### Biaxial strain in the (001) plane and the band gap of CaMgZn4As4 (P2/m)

The runs below seek the biaxial strain in the (001) plane at which CaMgZn4As4 (P2/m) has a band gap of 0.775 eV, within 0.030 eV. All of them were carried out with HSE06 in VASP 6.6.1. The calculations start from crystal structures that had previously been relaxed with PBEsol. Calculations in this data set can be run only at -3.6, -2.4, -1.2 and 0 %, and no intermediate settings are available.

The first run, at -3.6 %, gives 0.238 eV. The search began at one end of the settings, where the result turned out too low. Only one direction was left open after that, and the following run, at -1.2 %, gave 0.682 eV. Since the last change helped but did not go far enough, the next calculation is placed at 0 %, beyond the previous setting. It gives 0.761 eV. This meets the target of 0.775 eV within the tolerance, and the search stopped after three runs in total.